From 15 crystals that contain selenium, find one with a band gap of 0.90 eV, to within 0.09 eV. Candidates are calculated singly with rSCAN in VASP 6.6.1. The crystal structures were relaxed beforehand with another method, r2SCAN.

The table gives the known mean atomic mass of the candidates:

| candidate | structure | mean atomic mass (u) |
|---|---|---|
| GaAgSe2 | P-4m2 | 83.9 |
| TaNbSe5 | Pmm2 | 95.5 |
| In2CdSe2S2 | C2 | 80.6 |
| Hg5Te4Se | I-4m2 | 159.2 |
| GeSnSb4Se8 | P2/m | 93.6 |
| Li2GeSe3 | Imm2 | 53.9 |
| Zn2Cd2TeSe2S | P2 | 84.1 |
| KHgSe | C2/m | 106.2 |
| Bi4Se3 | R-3m | 153.3 |
| Cd2Pb2TeSe2S | Pm | 119.6 |
| Mg3Se2S | P3m1 | 43.8 |
| Cd5HgSeS5 | P31m | 83.5 |
| Zn5Se2S3 | Cm | 58.1 |
| TaNbSe5 | P2/m | 95.5 |
| InSe | I4/mcm | 96.9 |

Guide for the choice: in earlier results for crystals that contain selenium, the band gap is mostly smaller where the mean atomic mass is higher. For Mg3Se2S, the first candidate, the calculation gives 3.31 eV. Since the value is too high, the search moves to a higher mean atomic mass. The choice is Cd2Pb2TeSe2S (119.6 u), which gives 0.62 eV. By a linear estimate from the last two results, the target lies at a mean atomic mass near 111.7 u. Closest among the rest is KHgSe, at 106.2 u, which gives 0.90 eV. That matches the target of 0.90 eV, and the search stops after three runs.